For 13 elemental crystals, the bulk modulus is computed candidate by candidate with PET-OMat-S in UPET until one reaches 200.9 GPa within 10.0 GPa. The volume per atom of the candidates, known from previous calculations, is listed below.

```
candidate  structure  volume per atom (Å³)
Na               bcc                 36.93
W                bcc                 16.17
Mn               fcc                 11.18
Au          P6_3/mmc                 17.96
Cu               hcp                 11.81
Ta            P6/mmm                 18.66
Tl               bcc                 31.39
Si              Ia-3                 18.42
Bi             Pm-3m                 35.26
Ge               fcc                 19.32
Ir               hcp                 14.56
Gd               hcp                 32.69
Sb               bcc                 27.27
```

Candidates are ordered using a trend found earlier for elemental crystals, in which a larger volume per atom mostly goes with a lower bulk modulus.

The first candidate, Sb, gives a bulk modulus of 61.6 GPa. The value falls short of the target. Ir, whose volume per atom is smaller at 14.56 Å³, is calculated next. It gives 335.3 GPa. A linear estimate in volume per atom gives about 20.80 Å³. The best match left is Ge (19.32 Å³), with 74.2 GPa. Assuming a straight line through the last two results, the target lies at a volume per atom of about 17.01 Å³. W (16.17 Å³) is closest and yields 293.0 GPa. Linear estimate: volume per atom of about 17.50 Å³. Among the remaining candidates, Au (17.96 Å³) is nearest and yields 132.2 GPa. Over five runs, the search yields no match. A volume per atom between 16.17 Å³ and 17.96 Å³ is indicated for the sought crystal by the data obtained and by the search rule. Among the untried candidates, none lies within these bounds. Au gives the closest result, 132.2 GPa.